The task is to find the biaxial strain in the (0001) plane at which GaIn3Se3S (P3m1) has a strain normal to the plane of -0.7 %. A result within 0.1 % counts. We use PBE+D3(BJ) in Quantum ESPRESSO. We can only run the calculation at a fixed set of settings. These are -2.4, -1.2, +1.2 and +2.4 %.

We begin with a run at -2.4 %. It returns 1.3 %. We are too high at the moment. Recall that a crystal that is stretched in a plane usually gets thinner across it. This points us to -1.2 %, which gives 0.8 %.

A linear estimate from the last two runs puts the target near +2.4 %. We take the closest setting we have, +2.4 %. The result is -1.5 %. Fit a straight line to the last two points. The target falls at roughly +1.1 %. So we run at +1.2 %, the nearest setting. We get -0.8 %. That is within the tolerance, so the search ends.

Below, each run appears once, in the order in which it was made.

| strain (%) | normal strain (%) |
|---|---|
| -2.4 | 1.3 |
| -1.2 | 0.8 |
| 2.4 | -1.5 |
| 1.2 | -0.8 |